Target: a maximum zone-centre phonon frequency without LO shift of 504 cm⁻¹ within 10 cm⁻¹, among 10 crystals of two elements. Each candidate is calculated in turn with AM05 in VASP. The table lists the mean nearest-neighbour distance of each candidate, as obtained in earlier calculations.

```json
[
  {"candidate": "RhSn (NiAs type)", "mean nearest-neighbour distance (Å)": 2.66},
  {"candidate": "Si7Ge (Pmm2)", "mean nearest-neighbour distance (Å)": 2.36},
  {"candidate": "AlNi (CsCl type)", "mean nearest-neighbour distance (Å)": 2.48},
  {"candidate": "MgAg (CsCl type)", "mean nearest-neighbour distance (Å)": 2.85},
  {"candidate": "Li2O (antifluorite)", "mean nearest-neighbour distance (Å)": 2.00},
  {"candidate": "RuSi2 (fluorite)", "mean nearest-neighbour distance (Å)": 2.44},
  {"candidate": "TiFe (CsCl type)", "mean nearest-neighbour distance (Å)": 2.52},
  {"candidate": "PbS (rock salt)", "mean nearest-neighbour distance (Å)": 2.96},
  {"candidate": "ScAg (CsCl type)", "mean nearest-neighbour distance (Å)": 2.93},
  {"candidate": "CdCu (CsCl type)", "mean nearest-neighbour distance (Å)": 2.72}
]
```

Among crystals of two elements, those with a larger mean nearest-neighbour distance have mostly had a lower maximum zone-centre phonon frequency without LO shift in earlier results, and the choice of candidates follows this.

The first candidate is MgAg, with a maximum zone-centre phonon frequency without LO shift of 211 cm⁻¹. Too low, hence a smaller mean nearest-neighbour distance. RuSi2, at 2.44 Å, gives 273 cm⁻¹. The result is too low, so Li2O follows, with a smaller mean nearest-neighbour distance of 2.00 Å. It yields 528 cm⁻¹. Too high, hence a larger mean nearest-neighbour distance. Si7Ge, at 2.36 Å, gives 501 cm⁻¹. This crystal meets the target 504 cm⁻¹ within the tolerance and ends the search after four runs.